Matching a chosen band gap within crystals of space group R32

Runs with G0W0@PBEsol in VASP 6.6.1 are made on 9 crystals of space group R32, one candidate at a time, to find one with a band gap of 8.9 eV to within 0.2 eV. The geometries used here come from an earlier relaxation with PBEsol. Below, for each candidate, is its mean atomic mass, which is known beforehand.

| candidate | mean atomic mass (u) |
|---|---|
| AlGaO3 | 28.94 |
| YAl2InO6 | 35.37 |
| GaInO3 | 46.51 |
| LaYAl2O6 | 37.78 |
| YAlO3 | 32.78 |
| SiO2 | 20.03 |
| AlInO3 | 37.96 |
| LaScAl2O6 | 33.38 |
| CdSnO3 | 55.82 |

Earlier results for crystals of space group R32 show that those with a higher mean atomic mass mostly have a smaller band gap, which guides the choice here.

1. A first run on AlInO3 returns a band gap of 4.3 eV.
2. The value falls short, so we pick SiO2, with a lower mean atomic mass of 20.03 u. Result: 8.9 eV.

This crystal meets the target of 8.9 eV, so no further candidates need checking.